At which pressure does the volume per atom of HfMoN2 (P-6m2) come to 10.738 Å³, within 0.020 Å³? Calculations with PBE, carried out in GPAW, are used to answer this. A run may be performed at each of the settings 0, 3, 6, 9 and 12 GPa, but at no other setting.

The first run, at 0 GPa, gives 11.064 Å³. It is known that pressure lowers the volume per atom. As the value so far is too high, the next setting lies on the side this indicates, and the run at 6 GPa gives 10.845 Å³. Drawing a straight line through the last two points puts the target near 8.9 GPa. The next run is therefore made at 9 GPa, the nearest available setting, and gives 10.744 Å³. The result agrees with the target of 10.738 Å³ within the tolerance, so the search is complete after three runs.